# Picking out one of the crystals that contain tin by its formation energy

Which of 17 crystals that contain tin has a formation energy of −2.13 eV/atom, within 0.07 eV/atom? We calculate the formation energy with rev-vdW-DF2 in VASP 6.6.1, one candidate at a time. The mean atomic mass is known for all candidates. The table collects it.

| candidate | mean atomic mass (u) |
|---|---|
| Sn3PbO4 (Cm) | 78.42 |
| GeSnBr2O2 (P4mm) | 63.86 |
| WSnTe4 (P3m1) | 135.49 |
| CaSnO2 (P4mm) | 47.70 |
| GeSnSe2S2 (P1) | 68.90 |
| SnSe (NiAs type) | 98.84 |
| ZrWSnTe6 (P3m1) | 128.82 |
| ZrSnSe4 (P2/m) | 87.64 |
| ZrHfSnSe6 (P3m1) | 95.81 |
| SnS (rock salt) | 75.38 |
| MgSnS3 (R3m) | 47.84 |
| HfNbSnSe6 (P3m1) | 95.99 |
| MgSn2O3 (Cmme) | 51.62 |
| SnS (NiAs type) | 75.38 |
| WMo2SnTe8 (P3m1) | 126.27 |
| Sn4Se3S (Pm) | 92.98 |
| CdSnS2 (P4mm) | 73.81 |

The choice follows a trend seen in earlier results for crystals that contain tin. Those with a higher mean atomic mass mostly have a higher formation energy.

For SnS (rock salt), our first candidate, the formation energy is −0.56 eV/atom.

Since the value lies above the target, we move to a lower mean atomic mass and take CaSnO2, at 47.70 u. It yields −2.15 eV/atom.

That value matches the target, −2.13 eV/atom, and the search ends after two runs.